The question is this. At what biaxial strain in the (001) plane does the volume per atom of Cs3ZnBr5 (I4/mcm) reach 37.2 Å³, within 0.1 Å³? We answer it with PET-OMAD-S calculations in UPET. Calculations can be run at -4.5, -3, -1.5 and 0 %, and at no other setting.

At −3 %, the starting point, the value is 36.6 Å³. So far the value is too low. Since stretching a crystal usually gives it more volume, the search moves to 0 %. The result is 37.7 Å³. A straight line through the last two runs reaches the target at about −1.4 %. The nearest setting available is −1.5 %. It gives 37.2 Å³. This meets the target of 37.2 Å³. We stop here.